The thickness of a film with (100) faces at which the minimum direct gap of Pb3O4 (Pbam) reaches 1.794 eV, within 0.020 eV, is determined from calculations with r2SCAN in the unnamed plane-wave code. The set of settings for which runs are possible is limited to 6.8, 10.2, 13.6 and 17 Å.

At 10.2 Å, a value of 1.881 eV is obtained. As the value is too high and one run gives no indication of the direction to take, the calculation is repeated at 17 Å, yielding 1.788 eV. Since the deviation from 1.794 eV is within the tolerance, this setting was accepted and the search was terminated after two runs.